Screening of films that contain silicon for work function

Calculations with PBEsol in the unnamed code, made for one candidate at a time, are used to identify which of 9 films that contain silicon has a work function of 4.657 eV, within 0.050 eV. Each candidate's mean nearest-neighbour distance, from earlier calculations, appears in the table below.

| candidate | crystal structure | film | mean nearest-neighbour distance (Å) |
|---|---|---|---|
| Pd5PtSi3(010) | Amm2 | 16.7 Å | 2.4165 |
| Co2IrRuSi4(001) | – | 9 Å, Ir at the surface | 2.3297 |
| La2Co2SiSn(100) | – | 8 Å, Sn at the surface | 2.4843 |
| BaPdSiGe2(100) | I4mm | 4.5 Å | 2.6333 |
| Ni2SiGe(001) | P2_1 | 4.6 Å | 2.3290 |
| NiPtSi2(010) | Pmc2_1 | 5.8 Å | 2.2993 |
| WSi2(001) | – | 8 Å, Si at the surface | 2.5466 |
| NbWSi2C4(11-20) | P3m1 | 7.8 Å | 1.8989 |
| ScVSi4(110) | F222 | 6.2 Å | 2.4754 |

Guided by earlier results for films that contain silicon, in which a larger mean nearest-neighbour distance mostly came with a smaller work function, the search picks its candidates accordingly. Calculation begins with ScVSi4(110), which gives 3.957 eV. This is too low, so a crystal with a smaller mean nearest-neighbour distance comes next: NiPtSi2(010), whose mean nearest-neighbour distance is 2.2993 Å. It gives 4.801 eV. According to a linear estimate from the last two results, the target corresponds to a mean nearest-neighbour distance of about 2.3293 Å. The nearest remaining candidate is Ni2SiGe(001), at 2.3290 Å, which yields 4.647 eV. In total three runs were needed to find the crystal that was looked for.